The question is at which pressure the lattice parameter a of Sb2TeS2 (I4/mmm) reaches 4.480 Å, within 0.006 Å. Calculations with PBE in GPAW 26.7.0 answer it. We can run calculations at the following settings only: 0, 1.5, 3, 4.5 and 6 GPa.

We begin with a run at 0 GPa. This gives 4.519 Å. The last value was too high. It is known that pressure usually shortens the lattice parameters. We therefore try 3 GPa. With this setting the result is 4.452 Å. Drawing a straight line through the last two results gives about 1.7 GPa for the target. The nearest setting available is 1.5 GPa. It yields 4.484 Å. The result lies within the tolerance. The search took three runs in total.